Task: find which of 12 crystals of space group Pa-3 has a Grüneisen parameter of 1.858, within 0.010. The Grüneisen parameter is calculated for one candidate at a time with PBEsol in VASP.

Table of Debye temperatures for all candidates, taken from earlier calculations:

<table>
<tr><th>candidate</th><th>elastic Debye temperature (K)</th></tr>
<tr><td>NiAs2</td><td>386.90</td></tr>
<tr><td>PtSb2</td><td>280.98</td></tr>
<tr><td>AuSb2</td><td>196.10</td></tr>
<tr><td>GeO2</td><td>772.14</td></tr>
<tr><td>CuS2</td><td>398.55</td></tr>
<tr><td>NiP2</td><td>630.13</td></tr>
<tr><td>RuSe2</td><td>449.30</td></tr>
<tr><td>OsTe2</td><td>343.69</td></tr>
<tr><td>PtBi2</td><td>171.03</td></tr>
<tr><td>FeTe2</td><td>388.97</td></tr>
<tr><td>OsSe2</td><td>411.30</td></tr>
<tr><td>PtP2</td><td>488.36</td></tr>
</table>

For crystals of space group Pa-3, earlier results link a higher Debye temperature to a mostly smaller Grüneisen parameter. The next candidate is chosen on that basis.

1. The search begins with GeO2, for which the result is 1.499.
2. Below target. The next candidate, NiAs2, has a lower Debye temperature of 386.90 K and returns 1.555.
3. This is too low, so a crystal with a lower Debye temperature is next: PtBi2, with 171.03 K. It gives 1.852.

This crystal meets the target, and no further candidates need to be checked.